I wanted to know at which strain along [100] under uniaxial stress the volume per atom of SiGe2Pb (P-4m2) reaches 24.48 Å³, within 0.02 Å³. I answered this with calculations using LDA in CP2K. Calculations are possible at -1.2, 0, +1.2 and +2.4 % only, and at no other setting.

My first run was at +1.2 %, and the result is 24.65 Å³. The current value is too high. From physics, stretching a crystal usually gives it more volume. The next setting is therefore 0 %, and there the value is 24.49 Å³. That result lies close enough to the target of 24.48 Å³, and the search stops after two runs.